For ZrHfTi2O8 (P2), which strain along [010] under uniaxial stress gives a volume per atom of 11.333 Å³ within 0.004 Å³? Calculations with r2SCAN in VASP decide. Given: calculations can be carried out at 0, +0.5, +1 and +1.5 % and at no intermediate or further setting.

First run, at 0 %: 11.305 Å³. It is known that stretching a crystal usually gives it more volume. With the value too low, the search moves to +1 %, which gives 11.358 Å³. A straight line through the last two runs reaches the target at about +0.53 %. The nearest available setting is +0.5 %, which gives 11.331 Å³. This is close enough to the target, and the search ends here after three runs.